Among 15 crystals that contain thallium, one with a mean nearest-neighbour distance of 2.924 Å, within 0.050 Å, is wanted. The calculations are done with PET-OMat-S in UPET 0.3.1, candidate by candidate.

We already have the mean atomic mass for all candidates, as listed below.

```
candidate           mean atomic mass (u)
TlPd3 (I4/mmm)                     130.9
RbTl5BrCl5 (Pmmm)                  113.7
VTlC2 (R3m)                         69.8
NaTl (Fd-3m)                       113.7
In2TlP3 (I-4m2)                     87.8
RbYb2TlSe2S2 (R3m)                 107.3
TlAuPd2 (P4_2/mmc)                 153.5
MgHfTlAg (F-43m)                   128.8
Cr4GaTlC2 (P-6m2)                   63.3
TaTlS3 (Pnma)                       96.3
Tl3Au (Pm-3n)                      202.5
Li2InTl (F-43m)                     83.3
GaTlSeS (P4/mmm)                    96.3
AlTlF4 (I4/mcm)                     51.2
Tl2Te5 (I4/m)                      149.5
```

The choice of candidate is guided by earlier results for crystals that contain thallium, in which a higher mean atomic mass mostly came with a larger mean nearest-neighbour distance.

First, we calculate NaTl. The result is 3.315 Å. Too high. The next choice is VTlC2, with a lower mean atomic mass of 69.8 u, and it yields 1.981 Å. The value lies below the target. We therefore choose a crystal with a higher mean atomic mass, namely TaTlS3 (96.3 u), which gives 2.518 Å. That is too low. Moving to a higher mean atomic mass, we take RbYb2TlSe2S2, whose mean atomic mass is 107.3 u. Its result is 2.912 Å. This crystal is the one we were looking for, so the search ends after four runs.